## Finding a crystal with a given band gap among crystals that contain aluminium

This study searches among 11 crystals that contain aluminium for one with a band gap of 2.97 eV, to within 0.10 eV, calculating candidates one by one with LDA in GPAW 26.7.0. Before these calculations, all structures were relaxed with PBEsol. The table below gives the known mean atomic mass of every candidate.

```
candidate     structure  mean atomic mass (u)
ZrAl               Cmcm                  59.1
Al3Cu2            P-3m1                  41.6
AlGa3InAs5           C2                  72.6
ScAl2InO6         P-3m1                  31.0
AlGa4BAs6            Cm                  63.9
AlGaIn2Se6        P-6m2                  80.0
TiAl6W           P4/mmm                  49.2
GaAlN2             Ima2                  31.2
InAlN2             P3m1                  42.5
Sc4Al2GaInN8       Cmmm                  33.1
ScTaNbAlO8           P2                  39.5
```

Earlier results for crystals that contain aluminium show that those with a higher mean atomic mass mostly have a smaller band gap. This trend guides the choice of the next candidate. The search starts with TiAl6W. Its calculated band gap is 0.00 eV. The value is below the target. The next candidate therefore has a lower mean atomic mass: ScAl2InO6, at 31.0 u, gives 2.91 eV. The result falls within the tolerance, so this crystal is the one sought, found after two runs.